Out of 10 crystals of space group P4/m, we wanted the one whose elastic constant C33 is 298 GPa, give or take 10 GPa. Each candidate was calculated in turn with PBEsol, using the unnamed code. Previous calculations provide the formation energy of all candidates, as follows:

\begin{tabular}{lr}
\hline
candidate & formation energy (eV/atom) \\
\hline
Ta2Al3 & -0.24 \\
Li2TaNbO6 & -2.60 \\
Ti4NbRu5 & -0.65 \\
Li2WSiO6 & -2.27 \\
ReMoS6 & -0.27 \\
Ta2Ga3 & -0.19 \\
Li2WPbO6 & -1.66 \\
Li2NbSbO6 & -2.05 \\
Li2TiWO6 & -2.44 \\
Li2ZrWO6 & -2.49 \\
\hline
\end{tabular}

The choice is guided by earlier results for crystals of space group P4/m: in those, a higher formation energy mostly came with a lower elastic constant C33.

Starting with Ta2Al3, the calculated elastic constant C33 is 205 GPa. That is too low, so the next candidate should have a lower formation energy: Ti4NbRu5, with a formation energy of -0.65 eV/atom. It gives 435 GPa. Drawing a straight line through the last two points, the target should lie near a formation energy of -0.41 eV/atom. The closest remaining candidate is ReMoS6 at -0.27 eV/atom, which gives 297 GPa. That is close enough to 298 GPa, so the search stops with this crystal.